The task is to pick from 15 crystals of space group I-4 the one whose band gap comes within 0.10 eV of 0.92 eV. Calculations with HSE06 in VASP 6.6.1 are run for one candidate at a time. Before these calculations, the structures were relaxed with r2SCAN, a different method. For each candidate we already know the mean atomic mass, as shown in the following table.

| candidate | mean atomic mass (u) |
|---|---|
| ZnCu2SiS4 | 43.6 |
| Zn2SiGeSb4 | 89.8 |
| In2CdS4 | 67.2 |
| Li2CuPS4 | 29.6 |
| In2CuAuTe4 | 125.1 |
| Ti2SiGeO8 | 27.0 |
| Al4GaP5 | 33.3 |
| BeAg2SnSe4 | 82.4 |
| CdCu2SnSe4 | 84.3 |
| AlGaIn2N4 | 47.8 |
| Tl2CuAgTe4 | 136.3 |
| MgCu2GeTe4 | 91.8 |
| ZnAg2GeTe4 | 108.0 |
| ZrCuAgHgS4 | 73.9 |
| Al4GaAs5 | 55.2 |

For crystals of space group I-4, earlier results indicate that mean atomic mass and band gap mostly run against each other. A higher mean atomic mass tends to mean a smaller value of band gap, and we let this steer the search. The search opens with Ti2SiGeO8, whose band gap is 4.19 eV. The value lies above the target, so the next candidate should have a higher mean atomic mass. We take In2CuAuTe4, with 125.1 u, and obtain 0.55 eV. A straight line through the last two results puts the target at a mean atomic mass of about 115.1 u. Of the candidates left, ZnAg2GeTe4 comes nearest with 108.0 u, and it gives 0.87 eV. The result meets the condition, so this is the crystal sought, found after three runs.